The question addressed here is which of 14 crystals of space group Imm2 has a maximum zone-centre phonon frequency without LO shift of 185.4 cm⁻¹, within 20.0 cm⁻¹. The maximum zone-centre phonon frequency without LO shift is calculated with MACE-MPA-0 in MACE, one candidate at a time.

For each candidate, the volume per atom has been obtained in earlier calculations. These values are as follows.

```
candidate,volume per atom (Å³)
GaB2P3,13.98
ZrHfTiO6,10.60
LuYAl2O6,10.25
Cd5TeSeS3,28.92
TaNb3P4,15.49
SiGe5Sn4,27.43
NbWMoSi6,13.87
KLaRu2O6,12.50
In4AgAu3O8,15.58
TaSi2SnC2,14.84
MnZn2Te3,30.75
ScGa2InS6,22.10
AlGa4As5,23.58
Al2GaAs2P,22.53
```

Within crystals of space group Imm2, earlier results show a lower maximum zone-centre phonon frequency without LO shift mostly accompanying a larger volume per atom, which guides the selection.

A first calculation for AlGa4As5 yields 332.1 cm⁻¹. The result lies above the target. Moving to a larger volume per atom, the next candidate is Cd5TeSeS3, at 28.92 Å³, and it gives 253.2 cm⁻¹. This is too high, so a crystal with a larger volume per atom is taken next: MnZn2Te3, whose volume per atom is 30.75 Å³. It gives 181.1 cm⁻¹. This crystal is the one looked for, and no further candidates need to be examined.